At which pressure does the lattice parameter c of YAlO3 (R-3) reach 14.519 Å, within 0.010 Å? Calculations with revPBE in VASP answer this. The possible settings are 0, 2, 4 and 8 GPa, and no others.

At 0 GPa, the starting value is 14.589 Å.

The current value is too high. Pressure usually shortens the lattice parameters, so 4 GPa is the next choice, and it gives 14.445 Å.

A linear estimate from the last two runs puts the target at about 1.9 GPa, so we run the closest setting, 2 GPa, and get 14.518 Å.

That is within tolerance, so no further run is needed. The search took three runs.